Which pressure brings the minimum direct gap of GaAlAs2 (R3m) to 1.43 eV, within 0.01 eV? Calculations with HSE06@PBE, done in GPAW 26.7.0, settle this. These calculations start from structures relaxed with another method, PBE. Runs are possible only at 0, 0.5, 1 and 1.5 GPa.

The first run, at 0 GPa, gives 1.38 eV. The value from the first run is too low. That run used an extreme setting, so only one direction is left. We take 1 GPa next. The result is 1.48 eV. A linear estimate from the last two runs gives about 0.50 GPa. The run is made at 0.5 GPa, the nearest setting. Result: 1.43 eV. This matches 1.43 eV within the tolerance. The search stops after three runs.